Finding the biaxial strain in the (001) plane that gives Zn13Fe (C2/m) the wanted density

We looked for the biaxial strain in the (001) plane at which the density of Zn13Fe (C2/m) comes to 7.616 g/cm³, give or take 0.007 g/cm³. All runs were done with r2SCAN in VASP. Keep in mind that results exist only at 0, +0.5, +1 and +1.5 %.

A first calculation at 0 % comes out at 7.709 g/cm³. The value so far is too high. Since stretching a crystal usually lowers its density, the next setting to try is +1 %, which gives 7.630 g/cm³. That moved toward the target but fell short, so we continue to +1.5 % and get 7.597 g/cm³. No setting hits the target of 7.616 g/cm³. The results for +1 % and +1.5 %, which are neighbours, lie on either side of it, but neither is within the tolerance. The closer of the two is +1 %, with 7.630 g/cm³. A straight line between the two results reaches the target at about +1.21 %.

All runs mentioned so far are collected below, in the order they were carried out.

```json
[
  {"strain (%)": 0, "density (g/cm³)": 7.709},
  {"strain (%)": 1, "density (g/cm³)": 7.630},
  {"strain (%)": 1.5, "density (g/cm³)": 7.597}
]
```